## Search over biaxial strain in the (001) plane for a target minimum direct gap of TiSi2O6 (C222)

Calculations with PBE0 in VASP are used to find the biaxial strain in the (001) plane at which the minimum direct gap of TiSi2O6 (C222) comes to 6.621 eV, within 0.006 eV. Relaxation of the crystal structures was carried out earlier with PBE. Only the settings -2, -1, 0, +1 and +2 % are available for the runs.

A first run was made at 0 %, giving 6.663 eV. A second run at -2 % was needed, because the value was too high and one run alone gives no direction. It yielded 6.686 eV. Since the last step moved away from the target, a run on the other side, at +2 %, was made and gave 6.569 eV. Since the target falls between the values at 0 % and +2 %, a run at +1 %, between the two, was made and gave 6.623 eV. As the target is reached within the tolerance, the search is stopped. Four runs were made in all.